Among 12 crystals with the half-Heusler structure, we looked for a crystal with a minimum optical phonon frequency of 210.63 cm⁻¹, within 4.00 cm⁻¹. Each candidate was calculated separately with LDA in Quantum ESPRESSO 7.5. The volume per atom of each candidate was already known from earlier calculations and is listed below.

| candidate | volume per atom (Å³) |
|---|---|
| BaHF | 18.935 |
| NbCoSi | 14.112 |
| VRuSi | 14.773 |
| ZrCoBi | 18.834 |
| TiPtGe | 16.863 |
| TiPdGe | 16.534 |
| CaClF | 18.172 |
| RuMoSi | 15.585 |
| HfPtSn | 20.528 |
| TiNiGe | 14.159 |
| AlCuRu | 14.327 |
| HfPdSn | 20.233 |

We used a trend seen in earlier results for crystals with the half-Heusler structure: a larger volume per atom mostly went with a lower minimum optical phonon frequency.

1. The search began with HfPdSn. Its minimum optical phonon frequency was calculated as 157.42 cm⁻¹.
2. Since the value was too low, the next candidate had a smaller volume per atom. This was TiPtGe, with a volume per atom of 16.863 Å³, and it gave 203.60 cm⁻¹.
3. The last two results, joined by a straight line, suggested a volume per atom of about 16.350 Å³. The next run was therefore for TiPdGe, at 16.534 Å³, and gave 213.99 cm⁻¹.

This crystal met the requirement, and no further candidates were checked.